We search 12 crystals that contain nitrogen for an effective hole mass of 0.259 mₑ, within 0.060 mₑ, running rev-vdW-DF2 in CP2K for one candidate at a time. Before these calculations, the structures were relaxed with PBEsol. We start from the minimum direct gap of each candidate, known from earlier calculations:

```
candidate,structure,minimum direct gap (eV)
Sc4InN5,I4/m,1.5
V3Al3N8,Pm,0.9
ZrHf2N4,R3m,0.9
B2PN,P-4m2,0.5
Al2GaIn3N6,Cm,0.9
ZrSn2N4,R3m,1.1
YSc2Ga2N5,Immm,0.9
Nb3Al3N8,Pm,2.0
YSc2Al2N5,Immm,0.8
Sc2InBN4,P2/m,1.2
YScAlN3,P3m1,2.6
Si5GeN8,Pm,4.4
```

For crystals that contain nitrogen, earlier results show that the effective hole mass is mostly larger where the minimum direct gap is larger. We let this guide the search.

We start with Al2GaIn3N6. Its effective hole mass comes out as 0.375 mₑ. The value is above the target. A smaller minimum direct gap is therefore sought, and YSc2Al2N5 (0.8 eV) is calculated next, giving 0.400 mₑ. The rule of thumb fails for YSc2Al2N5, whose result moved away from the target. The minimum direct gap alone does not settle it, so we keep going. With the result too high, B2PN is taken next, as its minimum direct gap of 0.5 eV is smaller. It gives 0.281 mₑ. The result is close enough to 0.259 mₑ, so we have found the crystal we were after.